The work function is to be 4.73 eV, within 0.08 eV, for one of 14 films with (111) faces. Candidates are calculated singly with PBE, using VASP.

From earlier calculations, the mean nearest-neighbour distances of the candidates are as follows.

| candidate | crystal structure | film | mean nearest-neighbour distance (Å) |
|---|---|---|---|
| In(111) | bcc | 5.5 Å | 3.193 |
| Co(111) | Fd-3m | 13.2 Å | 2.393 |
| La9Al2In(111) | – | 9 Å, Al at the surface | 3.383 |
| Sr6CaY(111) | – | 14 Å, Y at the surface | 3.961 |
| NiCu2(111) | fluorite | 15.9 Å | 2.356 |
| Fe3Pt(111) | Cu3Au type | 4.3 Å | 2.601 |
| Ti2Al3(111) | – | 12 Å, Ti at the surface | 2.790 |
| Ti2Ni(111) | – | 10 Å, Ti at the surface | 2.510 |
| Zn3Ag3Au2(111) | – | 10 Å, Zn at the surface | 2.830 |
| Co5Ni2(111) | – | 14 Å, Ni at the surface | 2.472 |
| Rh(111) | fcc | 8.9 Å | 2.679 |
| Be2B(111) | antifluorite | 10.6 Å | 1.947 |
| Pd3Sn(111) | Cu3Au type | 4.7 Å | 2.797 |
| Fe3Ni3Pt2(111) | – | 9 Å, Ni at the surface | 2.524 |

We are guided by earlier results for films with (111) faces: where the mean nearest-neighbour distance is larger, the work function is mostly smaller.

The first candidate is Sr6CaY(111). Its work function comes out at 2.67 eV. The result is too low, so a crystal with a smaller mean nearest-neighbour distance comes next: Ti2Al3(111), with a mean nearest-neighbour distance of 2.790 Å. It gives 4.38 eV. Linearly, the target corresponds to a mean nearest-neighbour distance of about 2.550 Å. Among the remaining crystals, Fe3Ni3Pt2(111), with 2.524 Å, is nearest. It gives 4.94 eV. The linear estimate for the mean nearest-neighbour distance is about 2.624 Å. The nearest candidate left is Fe3Pt(111) (2.601 Å), giving 4.76 eV. That matches the target within the tolerance, and the search is complete after four runs.